Protocol: selecting one of the crystals of space group I4/mmm that contain platinum by its formation energy

Aim: a crystal among 11 crystals of space group I4/mmm that contain platinum with a formation energy of −0.6961 eV/atom, within 0.0300 eV/atom. Method: PBEsol in VASP, one candidate at a time. From earlier calculations I already have the volume per atom for every candidate:

| candidate | volume per atom (Å³) |
|---|---|
| PtBi2 | 24.3 |
| K2PtF4 | 17.8 |
| Cu2PtRh | 12.9 |
| Al2NiPt5 | 14.0 |
| Fe12CoNiPt2 | 11.8 |
| Ta3Pt4 | 16.2 |
| Nb3Pt4 | 16.2 |
| HfCo2Pt2 | 15.1 |
| Fe4Ni3Pt | 11.5 |
| V3Pt4 | 14.3 |
| Fe2NiPt | 12.1 |

Among crystals of space group I4/mmm that contain platinum, a larger volume per atom has mostly gone with a lower formation energy in earlier results. I let this guide my choice.

I begin with Fe12CoNiPt2 and obtain a formation energy of −0.0056 eV/atom. The last value is too high. I continue with Ta3Pt4, whose volume per atom of 16.2 Å³ is larger, and get −0.6705 eV/atom. With this crystal the target is met, and I end the search after two runs.